Finding a target formation energy within crystals of space group R32

Which of 14 crystals of space group R32 has a formation energy of -3.224 eV/atom, within 0.100 eV/atom? I calculate the formation energy with r2SCAN in VASP, one candidate at a time. The mean nearest-neighbour distance of each candidate is known from earlier calculations and is listed below.

| candidate | mean nearest-neighbour distance (Å) |
|---|---|
| RbBe2BO3F2 | 1.60 |
| BaZrAl2O6 | 1.99 |
| IrRu5 | 2.65 |
| ZrBe5 | 2.33 |
| HfNb5N6 | 2.21 |
| KBe2BBr2O3 | 1.84 |
| Ba3Al3Si2Ge | 2.85 |
| HgSiO3 | 1.90 |
| TiNb5N6 | 2.19 |
| SrSc2B2O7 | 1.61 |
| ZrNb5N6 | 2.22 |
| CdSnO3 | 2.11 |
| SrAl2SnO6 | 1.96 |
| Sc2TiPbO6 | 1.97 |

In earlier results for crystals of space group R32, the formation energy mostly rises with the mean nearest-neighbour distance, so a larger mean nearest-neighbour distance points to a higher formation energy. I picked candidates on that basis.

My first calculation is for TiNb5N6 and gives -1.441 eV/atom.

The result is too high. I move to a smaller mean nearest-neighbour distance and try SrSc2B2O7 (1.61 Å), which gives -3.196 eV/atom.

With this result, the search is complete. This is the crystal I was after.